We search for the pressure that brings the Debye temperature of Nb (bcc) to 219.8 K. The tolerance is 0.6 K. All runs use PET-OMAD-S in UPET. We can run at 0, 1.5, 3 and 6 GPa. No other settings are possible.

The first run, at 1.5 GPa, gives 209.6 K.

The value is too low. With one point the direction is unclear. At 6 GPa, the second run gives 219.6 K. The result lies within the tolerance. No further runs are needed.